The question here is which of the 10 crystals that contain selenium comes to a Fermi velocity of 4.055 ×10⁵ m/s, to within 0.100 ×10⁵ m/s. Calculations are done one candidate at a time, with r2SCAN in GPAW 26.7.0. The crystal structures had been relaxed beforehand with rev-vdW-DF2, not with the method used for these calculations.

For reference, the mean atomic mass of every candidate is given below.

| candidate | structure | mean atomic mass (u) |
|---|---|---|
| PtSe2 | CdI2 type | 117.67 |
| TiSeS | P3m1 | 52.97 |
| Co2SeS | P4mm | 57.22 |
| NiSe | P4/nmm | 68.83 |
| FeNiSe2 | P-4m2 | 68.12 |
| Hg2SeS | Amm2 | 128.05 |
| MnFeSe2 | P-4m2 | 67.18 |
| CrTeSe | P3m1 | 86.19 |
| Ni2SeS | P4mm | 57.10 |
| PtTeSe | P3m1 | 133.88 |

The choice was guided by earlier results for crystals that contain selenium: where the mean atomic mass is higher, the Fermi velocity is mostly higher as well.

First candidate: CrTeSe, 5.545 ×10⁵ m/s. With the result too high, the next choice is TiSeS, which has a lower mean atomic mass (52.97 u). The calculation gives 3.376 ×10⁵ m/s. On a linear estimate the target corresponds to a mean atomic mass of about 63.37 u. Among those left, MnFeSe2 lies closest with 67.18 u. Its result is 4.027 ×10⁵ m/s. This crystal meets the target within the tolerance, and the search finished after three runs.